The question is which of 11 crystals that contain zirconium has a maximum instantaneous d-shell moment of 1.81 μB, within 0.03 μB. The maximum instantaneous d-shell moment is calculated for one candidate at a time, with PBEsol+DMFT in w2dynamics 1.1.5 on the bands of Quantum ESPRESSO 7.5. The geometries come from an earlier relaxation with r2SCAN, a separate method. DMFT describes the paramagnet at 600 K. The table below gives the maximum lasting d-shell moment for each candidate. These values come from earlier calculations.

| candidate | structure | max. lasting moment of a d shell (μB) |
|---|---|---|
| ZrNbC2 | P-3m1 | 0.1 |
| Zr2HfTiN2 | Amm2 | 0.1 |
| ZrV2CN2 | Imm2 | 0.5 |
| ZrInNi2 | P6_3/mmc | 0.1 |
| Zr2Nb4C3 | P-3m1 | 0.1 |
| ZrMo2CN2 | Imm2 | 0.2 |
| ZrTiSi3Ge | C2 | 0.1 |
| MgZr2Ti | P4/mmm | 0.1 |
| ZrHf2NbN4 | P4/mmm | 0.1 |
| ZrMoSi | Fmmm | 0.1 |
| Zr6NiSn2 | P-62m | 0.0 |

Within crystals that contain zirconium, crystals with a larger maximum lasting d-shell moment mostly show a larger maximum instantaneous d-shell moment. This comes from earlier results. It guides which candidate we try. The search begins with ZrNbC2, which gives 1.66 μB. Since the result is too low, the next candidate has a larger maximum lasting d-shell moment. It is ZrMo2CN2, whose maximum lasting d-shell moment is 0.2 μB. The calculation gives 1.74 μB. The value is too low. We therefore choose a crystal with a larger maximum lasting d-shell moment. That crystal is ZrV2CN2, with 0.5 μB. It gives 1.82 μB. The value meets the target of 1.81 μB. The search ends with this crystal.